The question is which of 11 crystals that contain lanthanum has a transverse speed of sound of 1.333 km/s, within 0.070 km/s. We calculate the transverse speed of sound with SevenNet-0 in SevenNet 0.13.0, one candidate at a time.

To guide the choice, the table gives the mean atomic mass of every candidate, which we already have.

| candidate | mean atomic mass (u) |
|---|---|
| LaNbSe4 (C2/c) | 91 |
| La2Cu2PbO6 (I4/mmm) | 64 |
| LaLuY2O6 (P3m1) | 59 |
| LaPbO (P4/nmm) | 121 |
| La2FeMoSi2 (P-4m2) | 81 |
| LaGdO3 (P3m1) | 69 |
| LaScO3 (cubic perovskite) | 46 |
| La2YCu3O6 (C2/m) | 54 |
| LaYAl2O6 (P-3m1) | 38 |
| NaLaSn2O6 (Imm2) | 50 |
| LaGa2Ag3O6 (C2/m) | 58 |

Within crystals that contain lanthanum, earlier results link a higher mean atomic mass to a lower transverse speed of sound in most cases. This relation shapes the choice of candidates. We started with LaYAl2O6, which gives 3.228 km/s. Since the value is too high, we picked LaNbSe4, which has a higher mean atomic mass of 91 u. The result is 1.554 km/s. The result is above the target, which points to a crystal with a higher mean atomic mass. Next is LaPbO (121 u), giving 1.379 km/s. With this value inside the tolerance, the search is complete and this crystal is the answer.